The question was which biaxial strain in the (010) plane brings the density of Fe2NiPt (Cmmm) to 12.25 g/cm³, give or take 0.04 g/cm³. I answered it with PBEsol runs in VASP 6.6.1. We can only run it at -3, -1.5, 0, +1.5 and +3 %.

I started at -1.5 %. That gave 12.62 g/cm³. The value is too high. From physics, stretching a crystal usually lowers its density. So the next run uses 0 %. The result is 12.42 g/cm³. A linear estimate from the last two runs puts the target near +1.3 %. I used +1.5 %, the closest setting available. The result was 12.24 g/cm³. This lies within the tolerance of the target. The search took three runs.